**The share of Si replaced by Ge that brings TiTaSi4 (Amm2) to a chosen lattice parameter a**

This search looks for the share of Si replaced by Ge that gives TiTaSi4 (Amm2) a lattice parameter a of 3.5747 Å, within 0.0002 Å. Each run is a calculation with PBEsol in the unnamed code. Runs were possible at a fixed set of values, namely 0, 5, 8.33 and 12.5 %.

The first run, at 12.5 %, gives 3.5954 Å. The first result, from an end of the range, was too high. All remaining settings lie on one side of it. The next choice is 5 %. That run returns 3.5747 Å. This result is close enough to the target of 3.5747 Å. The search is over after two runs.